The volume per atom of AlCu3Ag4 (Pmm2) as a function of biaxial strain in the (100) plane

For AlCu3Ag4 (Pmm2), the task is to locate the biaxial strain in the (100) plane that gives a volume per atom of 15.716 Å³, with a tolerance of 0.030 Å³. The runs are done with CHGNet 0.3.0 in the chgnet package. The calculations can only be run at the following settings: 0, +1, +2 and +3 %.

The first run, at +1 %, gives 15.520 Å³. As stretching a crystal usually gives it more volume, and the present value is too low, the search moves towards +2 %. With this setting we obtain 15.657 Å³. The last step went the right way but not far enough, so the next run is at +3 %, further on. It gives 15.804 Å³. The settings +2 % and +3 % are neighbours in the available range, and the target of 15.716 Å³ lies between their results, yet neither result falls within the tolerance. The closer of the two is +2 %, with 15.657 Å³. A straight line between the two results reaches the target at about +2.4 %.